To find the pressure that gives GaIn5As6 (P-4m2) a maximum zone-centre phonon frequency without LO shift of 235 cm⁻¹ (within 1 cm⁻¹), I ran a series of MACE-MPA-0 calculations in MACE. Runs can be set up at 0, 0.5, 1 and 1.5 GPa, but not at any setting other than these.

I started at 0 GPa, which gives 225 cm⁻¹. The first run used a setting at one end of the range, and its value came out too low. That leaves only the settings on one side, so the next run uses 0.5 GPa. It gives 228 cm⁻¹. A linear estimate based on the last two runs suggests 1.67 GPa. The closest setting is 1.5 GPa, and the calculation there gives 234 cm⁻¹. That counts as a match for the target, and the search is finished after three runs.